# Which of the crystals that contain arsenic has the wanted shear modulus

The question is which of 14 crystals that contain arsenic has a shear modulus of 19.31 GPa, within 3.00 GPa. The shear modulus is calculated with MACE-MPA-0 in MACE, one candidate at a time.

The formation energy for each candidate, from earlier calculations:

```
candidate,structure,formation energy (eV/atom)
Al2BiAs,P-4m2,-0.1310
Al5InAsN5,P3m1,-0.9210
AlGa2BAs4,Pm,-0.1545
GaBiSbAs,R3m,0.0621
B4AsP3,P-43m,-0.3097
Al4AsP3,Amm2,-0.5923
TaNb3As4,Cm,-0.6088
VCoAs2,Pmn2_1,-0.3423
BeGeAsP,R3m,-0.1388
In6SbAs5,P31m,-0.2272
Al2In2SbAs2P,Pmm2,-0.2982
SrLi2MgAsPO8,P3,-2.4872
Al5Sb2AsP2,P1,-0.3823
Ga2SbAs,P-4m2,-0.2317
```

Earlier results for crystals that contain arsenic point to a rule that holds for most of them: a higher formation energy goes with a lower shear modulus. The candidates were picked on that basis.

I started with Al5InAsN5. Its shear modulus comes out as 51.26 GPa. The result is above the target, so I took In6SbAs5, with a higher formation energy of −0.2272 eV/atom. It gives 20.47 GPa. This is the crystal I was looking for, so the search ends here.